A target elastic constant C33 among crystals of space group I-4m2

Among 9 crystals of space group I-4m2, we look for an elastic constant C33 of 414.6 GPa within 10.0 GPa, computing each candidate with SevenNet-l3i5 in SevenNet.

The following table gives the formation energy of the candidates, as obtained in earlier calculations.

| candidate | formation energy (eV/atom) |
|---|---|
| GdPdRuSi2 | -0.88 |
| ZnCd2Se2S | -0.66 |
| ScTaSi2O8 | -2.94 |
| ZrHfSiGeO8 | -2.84 |
| HfCoNiSi2 | -0.77 |
| HfGeO4 | -2.48 |
| YTaSi2O8 | -2.94 |
| NiPtGe | -0.29 |
| YSc2InN4 | -1.29 |

Among crystals of space group I-4m2, a higher formation energy has mostly gone together with a lower elastic constant C33 in earlier results, and the search makes use of this. The search opens with YTaSi2O8. Its elastic constant C33 is 453.9 GPa. Since the result is too high, we go to a higher formation energy: HfGeO4, at -2.48 eV/atom, gives 240.8 GPa. A linear estimate from the last two results places the target near a formation energy of -2.86 eV/atom. We take ZrHfSiGeO8, the closest remaining candidate at -2.84 eV/atom, and obtain 437.5 GPa. After three runs, we stop the search. Judging from the results and the rule that guides the search, the wanted crystal has a formation energy between -2.84 eV/atom and -2.48 eV/atom. No remaining candidate has a formation energy in this interval. Of the computed crystals, ZrHfSiGeO8 comes closest, with 437.5 GPa.